# Screening crystals that contain aluminium by band gap

Among 10 crystals that contain aluminium, I look for one with a band gap of 0.484 eV, allowing 0.090 eV either way. Each candidate is calculated separately with PW91 in SIESTA. For each candidate, the volume per atom is known from earlier calculations and is given here.

| candidate | structure | volume per atom (Å³) |
|---|---|---|
| AlGaTlSb3 | Imm2 | 33.295 |
| AlGaIn2O6 | P-6m2 | 11.803 |
| YAl3N4 | R-3m | 10.081 |
| TiAlW | P-6m2 | 16.023 |
| ScAl2GaN4 | Pm | 11.951 |
| AlP | zinc blende | 21.187 |
| ScAl2BN4 | Pm | 10.224 |
| Sr3AlN3 | P6_3/m | 19.503 |
| La2AlAgAu4 | R-3m | 22.131 |
| AlInO3 | P6_3/mmc | 11.382 |

Within crystals that contain aluminium, the earlier data show that a larger volume per atom usually means a smaller band gap. This guides which crystal I look at next. I start with La2AlAgAu4, whose band gap comes out as 0.000 eV. That is too low, so I turn to a crystal with a smaller volume per atom: Sr3AlN3, whose volume per atom is 19.503 Å³. It gives 0.543 eV. With this crystal I have found the one with 0.484 eV, after two runs in all.